The search covers 11 crystals that contain lead and seeks a maximum zone-centre phonon frequency without LO shift of 757 cm⁻¹, within 30 cm⁻¹. The maximum zone-centre phonon frequency without LO shift of each candidate is calculated separately with MACE-MPA-0 in MACE. For all candidates, the mean atomic mass is already available, as listed below.

| candidate | structure | mean atomic mass (u) |
|---|---|---|
| ZrTi2Pb3O9 | P4/mmm | 63.50 |
| MnCo2Pb | Heusler | 95.00 |
| Li4GaAu2Pb | R3m | 87.33 |
| TaInPb2O6 | I4/m | 80.62 |
| CsPbBr3 | cubic perovskite | 115.96 |
| Pb5SeS4 | C2/m | 124.32 |
| SrSnPb | P6_3/mmc | 137.84 |
| ZrRuPb2O6 | I4/m | 70.27 |
| Ta2AlRuPb4O12 | I4/mmm | 75.54 |
| ZnPb4Te5 | C2/m | 153.22 |
| Pb2TeSe | P4mm | 155.24 |

For crystals that contain lead, earlier results indicate that the mean atomic mass and the maximum zone-centre phonon frequency without LO shift mostly move in opposite directions: a higher mean atomic mass tends to accompany a smaller value of maximum zone-centre phonon frequency without LO shift. The choice of candidates follows this.

The calculation for Pb2TeSe, taken first, yields 100 cm⁻¹. To raise the value, the next candidate is Li4GaAu2Pb, with a lower mean atomic mass of 87.33 u. Its result is 343 cm⁻¹. Because the result is too low, ZrRuPb2O6 is calculated next. Its mean atomic mass of 70.27 u is lower, and it yields 713 cm⁻¹. The last two results, joined by a straight line, point to a mean atomic mass of about 68.24 u. ZrTi2Pb3O9, with 63.50 u, is the closest remaining candidate and gives 767 cm⁻¹. This crystal matches the target 757 cm⁻¹, so the search stops here after four runs.